For TiNiSi4 (P2/c), the pressure is sought at which the lattice parameter b comes to 4.4977 Å within 0.0080 Å. The runs use MACE-MPA-0 in MACE. Calculations are available only at the following settings: 0, 2.5, 5 and 10 GPa.

At 0 GPa, the first run yields 4.6729 Å. The value so far is too high. Since pressure usually shortens the lattice parameters, the next run uses 2.5 GPa, which gives 4.6149 Å. The last step fell short of the target, so the search continues to 5 GPa, which gives 4.5416 Å. The direction was right and the distance too short. At 10 GPa, the value is 4.5030 Å. With this value inside the tolerance, the search is complete after four runs.